At what biaxial strain in the (0001) plane does Bi6TeSe5 (P3m1) reach a volume per atom of 29.85 Å³, to within 0.02 Å³? Calculations with PBE+D3(BJ) in VASP can settle this. The settings available are -1.5, -1, -0.5 and 0 %. No other values can be run.

Starting at -1.5 %, the run gives 29.45 Å³.

At this point the result is too low. The physics helps here: stretching a crystal usually gives it more volume. So -0.5 % is the sensible next step, and it returns 29.70 Å³.

Fitting a straight line to the last two runs suggests +0.10 %. The closest setting on offer is 0 %, and the result is 29.84 Å³.

The result is within the tolerance around the target, which ends the search after three runs.